For AlCu (P-1), we are looking for the strain along [001] under uniaxial stress that gives a uniaxial stress of -4.089 GPa within 0.400 GPa. Each run is an r2SCAN calculation in GPAW 26.7.0. Runs are only possible at -2, -1, +1 and +2 %.

At +1 %, the starting point, the result is 2.050 GPa.

Our current value is too high, and more stretching needs more tensile stress. That tells us which side to search, so the next setting was -2 %, giving -4.226 GPa.

That is within the tolerance, so the search ends here after two runs.

If we interpolate between the runs, a value of exactly -4.089 GPa corresponds to about -1.93 %.